This section searches 15 crystals of two elements for a shear modulus of 8.95 GPa, within 1.00 GPa. Calculations are done individually with UPET, using PET-OMat-S+D3(BJ). Values of volume per atom for each candidate, from earlier calculations, are listed below.

```
candidate    structure  volume per atom (Å³)
La2Se3            R-3m                31.782
ZnO        zinc blende                12.126
InTe              C2/m                30.474
PbO             P4/nmm                20.087
AlAs       zinc blende                22.786
Y2O3             P-3m1                13.458
ZnS        zinc blende                19.462
SnBr4            P-43m                37.039
ZnSe       zinc blende                22.677
Sc4C3             R-3m                15.677
CsF           P6_3/mmc                33.147
SiS2         CdI2 type                17.953
WS2           P6_3/mmc                17.633
TiO2             Fd-3m                24.619
CdTe       zinc blende                34.732
```

The selection uses a trend from earlier results for crystals of two elements: where the volume per atom is larger, the shear modulus is mostly lower. Starting with Sc4C3, the result is 38.87 GPa. Since the value is above the target, La2Se3 is chosen next for its larger volume per atom of 31.782 Å³. It yields 13.16 GPa. Fitting a straight line to the last two points, the target corresponds to a volume per atom near 34.419 Å³. CdTe, at 34.732 Å³, is the nearest candidate left and yields 9.62 GPa. The crystal therefore matches the target, and no further candidates are needed.